The task is to find, among 9 crystals with the rock-salt structure, one with a lattice thermal conductivity at 300 K of 6.2 W/(m K) ± 0.3 W/(m K). The candidates are calculated one after another with PET-OMat-S in UPET. Earlier calculations have already determined the transverse speed of sound of each candidate. These values are listed here.

\begin{tabular}{lr}
\hline
candidate & transverse speed of sound (km/s) \\
\hline
MgS & 4.422 \\
NaCl & 2.647 \\
BaTe & 1.801 \\
CaTe & 2.353 \\
CaO & 4.687 \\
MgSe & 3.198 \\
GaN & 4.291 \\
SrTe & 2.072 \\
BaS & 2.404 \\
\hline
\end{tabular}

For crystals with the rock-salt structure, earlier results indicate that a higher transverse speed of sound mostly goes with a higher lattice thermal conductivity at 300 K. The search uses this relation. The calculation for GaN, the first candidate, gives a lattice thermal conductivity at 300 K of 6.9 W/(m K). The value is too high. Moving to a lower transverse speed of sound, we calculate MgSe, whose transverse speed of sound is 3.198 km/s, and obtain 10.5 W/(m K). Against the rule of thumb, MgSe lies further from the target than the previous candidate. Factors other than the transverse speed of sound also play a part. The search continues. Since the value exceeds the target, we turn to a crystal with a lower transverse speed of sound, CaTe (2.353 km/s). Its result is 8.6 W/(m K). The result is above the target. The next candidate should have a lower transverse speed of sound, and BaTe (transverse speed of sound 1.801 km/s) gives 6.2 W/(m K). The search ends here after four runs: this crystal meets the target.